Question: which shear strain between [001] and [010] brings the effective hole mass of HfTiO4 (P2_1/c) to 2.940 mₑ, within 0.010 mₑ? Method: PBE in GPAW 26.7.0. No setting other than 0, +2.25, +4.5 and +6.75 % is open for a run.

At 0 %, the first result is 2.842 mₑ.

The first run sat at the edge of the available settings. It came out too low. Settings on only one side are left to try. The run with +4.5 % gives 2.938 mₑ.

The search ends here, after two runs. The result is within the tolerance.